# Tuning the shear modulus of ZrN (rock salt) through the share of Zr replaced by Hf

We determine, through calculations with r2SCAN in VASP 6.6.1, the share of Zr replaced by Hf at which the shear modulus of ZrN (rock salt) equals 157.72 GPa within 0.60 GPa. Only the settings 0, 25, 50, 75 and 100 % were available for the calculations, and any answer must be drawn from them.

A first calculation at 75 % gives 165.94 GPa. The result lies above the target, and with only one run the direction is unknown, so a second run follows at 25 %, giving 160.43 GPa. Drawing a straight line through the last two results places the target near 0 %. The run at 0 %, the nearest possible setting, gives 157.52 GPa. This meets the target of 157.72 GPa within the tolerance, and the search stops.